The question addressed here is what share of S replaced by P gives LaS (rock salt) an entropy at 298 K of 35.3 J/(K·mol of atoms), to within 0.2 J/(K·mol of atoms). Each step is a calculation with PET-OMAD-S, carried out in UPET. The available settings are limited to 25, 50, 75 and 100 %.

Starting at 50 %, the value obtained is 35.7 J/(K·mol of atoms). Being too high, the first result leaves the direction open. A second run at 25 % returns 35.3 J/(K·mol of atoms). The result falls within the tolerance, which completes the search.